We now ask at which biaxial strain in its plane the band gap of BiSb3Te2Se4 (single layer) reaches 0.72 eV, to within 0.01 eV, and we answer this with calculations using PBE in VASP. The calculations, however, can be carried out only at -1.6, -0.8, 0, +0.8 and +1.6 %, so any answer has to come from among these settings.

Starting at +0.8 %, we obtain 0.77 eV. That lies above the target. With only one run we do not yet know which way to move, so we add a run at -0.8 %, which yields 0.86 eV.

A linear estimate from the last two runs places the target near +1.69 %. The nearest setting we can use is +1.6 %, and there the calculation gives 0.72 eV. The result therefore lies close enough to the target of 0.72 eV, and we stop after three runs.